The aim is to find the pressure that brings the density of states near the Fermi level of WMoP2I2 (P-6m2) to 0.490 states/eV per atom, to within 0.005 states/eV per atom. Calculations use LDA in SIESTA. Before these calculations, the crystal structures were relaxed with PBE+D3(BJ). Runs can only be done at 0, 2, 4, 6 and 8 GPa.

At 0 GPa, the first result is 0.568 states/eV per atom. Since the opening run used a limiting setting and its value was too high, only one side is left to try. Running 2 GPa next gives 0.533 states/eV per atom. A straight line through the last two runs reaches the target at about 4.5 GPa. The nearest available setting is 4 GPa, which gives 0.509 states/eV per atom. Next, a linear estimate: about 5.6 GPa. The nearest available setting is 6 GPa, and it gives 0.490 states/eV per atom. Since this falls within the tolerance, no further run is needed.